The question addressed was at what biaxial strain in the (0001) plane the in-plane stress of MoTeSe (P6_3mc) would be -3.2 GPa, with a tolerance of 0.3 GPa. It was answered by a series of PBE+D3(BJ) calculations in GPAW. No settings other than -1.6, -0.8, +0.8 and +1.6 % could be used for the runs.

The initial setting was -0.8 %, for which -1.5 GPa was obtained.

The current value was too high, and because more stretching needs more tensile stress, the search turned to the side this implied. At -1.6 % the result was -3.2 GPa.

As this was within the tolerance, the search stopped at that point.